Goal: find which of 11 crystals that contain germanium has a static permittivity of 27.2, within 5.0. The static permittivity is calculated for one candidate at a time with PBEsol in VASP. The candidates, with band gap as known from earlier calculations:

```
candidate       structure  band gap (eV)
SiGe2SnO8            P2/m            1.7
TiPtGe       half-Heusler            0.9
LaNbGe2O8           I-4m2            2.5
Hf2GeSnO8            Cmmm            1.9
MgGa2GeN4             I-4            2.0
Si4GeC5               I-4            1.4
Mg3ZnSiGeO8          P3m1            3.3
TiGeO4            P-42_1m            1.4
GeSnSe2S2              C2            1.5
TiGeO4             P2_1/c            1.5
TaIrGe       half-Heusler            0.9
```

For crystals that contain germanium, earlier calculations found a lower static permittivity mostly where the band gap is larger. The next candidate is picked on that basis. Si4GeC5 is calculated first and gives 10.6. To raise the result, the next crystal has a smaller band gap: TiPtGe, at 0.9 eV. Its calculation gives 23.9. Found after two runs: this crystal is within the tolerance of the target value.